# Finding the pressure that gives PtSnS4 (P2/m) the wanted lattice parameter a

This page tracks a search: what pressure brings the lattice parameter a of PtSnS4 (P2/m) to 4.892 Å, to within 0.020 Å? The calculations use PBE+D3(BJ) in the unnamed code. Only 0, 1, 2 and 4 GPa are available as settings for the runs.

At 0 GPa, the first calculation yields 5.300 Å.

The current value is too high. Physics tells us that pressure usually shortens the lattice parameters. On that basis we pick 1 GPa next and get 5.160 Å.

Fitting a straight line to the last two runs puts the target near 2.9 GPa. We take 2 GPa, the closest setting, which yields 5.055 Å.

From the last two runs, a linear estimate gives about 3.6 GPa. The nearest setting we can use is 4 GPa, and it gives 4.897 Å.

The result falls within the tolerance, and we stop after four runs.